Searching among crystals of four elements for a given effective hole mass

Among 9 crystals of four elements, we seek one whose effective hole mass is 0.24 mₑ, to within 0.02 mₑ. Each candidate is calculated in turn with LDA, using SIESTA. The structures on which these results rest had been relaxed with PBEsol beforehand. Earlier work has established the band gap of all candidates. The values are as follows.

| candidate | band gap (eV) |
|---|---|
| Ga5SbAs2P2 (Cm) | 0.41 |
| HfSnPb2O6 (P4/m) | 2.27 |
| Zr2HfSnSe8 (I-4) | 0.34 |
| ZrGePb2O6 (Amm2) | 2.30 |
| Hf2TiSiO8 (Cmm2) | 2.02 |
| ScZnInO4 (R3m) | 1.90 |
| YSc4InN6 (Pm) | 0.41 |
| BaMg2SbAs (C2/m) | 0.98 |
| Mg3Zn2Se2S3 (R3m) | 2.05 |

Since earlier results for crystals of four elements show that a larger band gap mostly accompanies a larger effective hole mass, we let the band gap guide the choice.

Starting with Mg3Zn2Se2S3, we obtain 0.44 mₑ. As the result is too high, we proceed to ScZnInO4, whose band gap of 1.90 eV is smaller. The calculation gives 0.83 mₑ. The rule of thumb fails for ScZnInO4, whose result lies further from the target. Other factors besides the band gap must play a part. We continue the search. Since the value is too high, the next candidate should have a smaller band gap. We choose BaMg2SbAs (0.98 eV), which gives 0.24 mₑ. This crystal is therefore the one sought, and the search ends here.